At which share of Ga replaced by Al does the density of Ga3In3Se4S2 (Cm) reach 5.0 g/cm³, within 0.1 g/cm³? Calculations with PBE+D3(BJ) in SIESTA 5.4.2 answer this. Calculations are available only at the following settings: 0, 33.3, 66.7 and 100 %.

Starting at 33.3 %, we find 4.8 g/cm³. Since the value is too low and a single run gives no direction, a further run follows at 100 %. It gives 4.3 g/cm³. The last two runs, joined by a straight line, point to roughly 7 %. At 0 %, the nearest available setting, the result is 5.0 g/cm³. That is within the tolerance, and the search stops here.